Adjustment of biaxial strain in the (0001) plane to reach the required volume per atom of ZrVS4 (P-6m2)

For ZrVS4 (P-6m2), the biaxial strain in the (0001) plane was sought at which the volume per atom equalled 19.03 Å³ to within 0.03 Å³. All runs used PBE+D3(BJ) in the unnamed plane-wave code. The calculations could be set up at -1, -0.5, 0, +0.5 and +1 % and at no other settings.

The search started at +1 %, which gave 19.32 Å³.

The last result was too high. The next setting, +0.5 %, was chosen on the side indicated by the fact that stretching a crystal usually gives it more volume. It gave 19.18 Å³.

A straight-line estimate through the last two results gave roughly −0.04 %. Rounded to the nearest available setting, 0 %, this yielded 19.03 Å³.

The tolerance was met, and the search ended here.

All runs from the steps above were collected in the table below, earliest first.

```
strain (%)  volume per atom (Å³)
1                          19.32
0.5                        19.18
0                          19.03
```